# Maximum zone-centre phonon frequency without LO shift of SiCO4 (P2) as a function of biaxial strain in the (001) plane

We search for the biaxial strain in the (001) plane that brings the maximum zone-centre phonon frequency without LO shift of SiCO4 (P2) to 1250.7 cm⁻¹. The tolerance is 0.6 cm⁻¹. All runs use PBEsol in the unnamed plane-wave code. Runs are possible only at 0, +1.5, +3 and +4.5 %.

The first run, at 0 %, gives 1254.7 cm⁻¹.

The first run at an extreme setting gave a value that was too high. This leaves settings on one side only. We therefore try +1.5 %. The result is 1250.6 cm⁻¹.

This falls within the tolerance of the target value, 1250.7 cm⁻¹. The search ends after two runs.

Between the runs, the interpolated setting for exactly 1250.7 cm⁻¹ is about +1.46 %.